I ran rev-vdW-DF2 in VASP to find the number of layers at which B2O3 (R-3c) reaches a minimum direct gap of 5.48 eV. The tolerance was 0.04 eV. At the moment the only settings I can compute are 1, 2, 3 and 4 layers.

I started at 4 layers. That gives 5.18 eV.

Since the first run already used a setting at the end of the range, there was nowhere to go but back. Its value had been too low. I moved to 3 layers. That run gives 5.27 eV.

Still short of the target, though in the right direction. At 2 layers the result is 5.47 eV.

This one is within the tolerance. The search is finished.